Calculations with r2SCAN in the unnamed code are used to find the biaxial strain in the (001) plane at which PbTiO3 (P4mm) has a volume per atom of 13.238 Å³, to within 0.020 Å³. Calculations are available for -2, -1, 0, +1 and +2 % only.

Starting at +2 %, a value of 12.979 Å³ is obtained. A value that is too low was obtained in the first run, which used the extreme setting. Only one side is therefore left, and 0 % is run next, giving 13.244 Å³. The target is thus met within the tolerance after two runs. An interpolation between the runs gives about +0.05 % as the setting for exactly 13.238 Å³.